The question is at which biaxial strain in the (0001) plane the in-plane stress of WTeS (P-6m2) reaches 4.1 GPa, within 0.5 GPa. Calculations with PET-MAD-S 1.6+D3(BJ) in UPET answer it. Only the settings -2.4, -1.2, +1.2 and +2.4 % are available for runs.

Run 1: -1.2 %. Result: -3.0 GPa. Status: the value is too low. Known relation: more stretching needs more tensile stress. Next setting: +2.4 %. Result: 4.2 GPa. The condition is fulfilled. No further runs are needed. Interpolating between the runs gives about +2.35 % for exactly 4.1 GPa.